Determination of the strain along [100] under uniaxial stress at which Cd3Hg3Se2S4 (Cm) attains a specified uniaxial stress

The strain along [100] under uniaxial stress at which the uniaxial stress of Cd3Hg3Se2S4 (Cm) reaches 0.34 GPa, within 0.07 GPa, is sought. It is determined by calculations with PBEsol in Quantum ESPRESSO. Calculations are available only at the settings -1.6, -0.8, +0.8 and +1.6 %.

A first calculation is made at +1.6 %, with the result 0.74 GPa.

The current value being too high, the next setting is taken on the side indicated by the fact that more stretching needs more tensile stress. At +0.8 %, 0.36 GPa is found.

Agreement with the target within the tolerance is reached, and the search is closed, two runs having been made.